This search goes through 11 crystals of four elements looking for a minimum direct gap of 0.908 eV, within 0.100 eV. We run PBE in Quantum ESPRESSO on one candidate at a time. From previous calculations we know the mean nearest-neighbour distance for every candidate. Here they are:

| candidate | mean nearest-neighbour distance (Å) |
|---|---|
| ZrHfGe2O8 (I-4) | 1.85 |
| LiCu2SbI6 (P4/m) | 2.97 |
| ZrSnPb2O6 (Fm-3m) | 2.24 |
| Al4SbAs2P (Pmm2) | 2.46 |
| YMgGaO4 (I4mm) | 1.94 |
| Nb2RuWO8 (Cmm2) | 2.00 |
| Li2MgTa2O7 (I4/mmm) | 2.03 |
| MgZn2Hg3S6 (P3m1) | 2.45 |
| BaSn2PbS4 (C2/m) | 2.87 |
| ZrTiGe2O8 (Immm) | 1.95 |
| Y3Sc2InN6 (P3m1) | 2.36 |

Earlier results for crystals of four elements show that those with a larger mean nearest-neighbour distance mostly have a smaller minimum direct gap. We use this to guide the choice.

The first candidate is LiCu2SbI6, and it gives 0.263 eV. That is too low, so we moved to a crystal with a smaller mean nearest-neighbour distance: Al4SbAs2P, at 2.46 Å. It gives 0.847 eV. With that, we have found the crystal we wanted, and no further candidates need checking.